We seek, among 10 point defects in crystals that contain carbon, a crystal with a change in volume per atom of 1.519 % to within 0.200 %. Each candidate is calculated in turn with PBEsol, using GPAW.

As a starting point, the following table lists the distance to the site's neighbours for each candidate, as known from earlier calculations.

| candidate | crystal structure | defect | mean distance to neighbours (Å) |
|---|---|---|---|
| Si4GeC3 | P-43m | 12.5% P | 1.9883 |
| Nb4InC3 | P6_3/mmc | 12.5% Zr | 2.3042 |
| Si3C | P-4m2 | 8.33% P, +1.2% biaxial strain in the (001) plane | 2.2923 |
| Zr2Ta3C5 | C2/m | 16.7% Pb | 2.3906 |
| TiSiC2 | P6_3mc | Ga-doped, cell of 32 atoms | 2.0536 |
| Si3GeC2 | P3m1 | Bi-doped, cell of 24 atoms | 2.3240 |
| NbWC2 | P-6m2 | P-doped, cell of 32 atoms | 2.3809 |
| HfNbAlC | P-3m1 | Ti-doped, cell of 32 atoms | 2.1236 |
| WC | Immm | Ge-doped, −1.5% biaxial strain in the (110) plane, cell of 32 atoms | 2.4387 |
| Si2Ge3C | P3m1 | Sb-doped, cell of 24 atoms | 2.5621 |

Earlier results for point defects in crystals that contain carbon show that those with a larger distance to the site's neighbours mostly have a larger change in volume per atom as well, and this guides the choice among the candidates.

1. For the first candidate, Si3C with 8.33% P, the change in volume per atom is found to be -1.270 %.
2. This is too low, so a crystal with a larger distance to the site's neighbours comes next: Sb-doped Si2Ge3C, whose distance to the site's neighbours is 2.5621 Å. It gives 3.014 %.
3. Joining the last two results by a straight line suggests a distance to the site's neighbours of about 2.4679 Å for the target. Among the crystals not yet calculated, Ge-doped WC, with 2.4387 Å, lies nearest, and its result is 3.518 %.
4. That Ge-doped WC moves the result away from the target runs against the rule of thumb and indicates that more than the distance to the site's neighbours is involved. The search continues from here. Since the result exceeds the target, we turn to a smaller distance to the site's neighbours and take Nb4InC3 with 12.5% Zr, with 2.3042 Å, which gives 1.471 %.

That agrees with 1.519 % within the tolerance, so this crystal is the one we were looking for.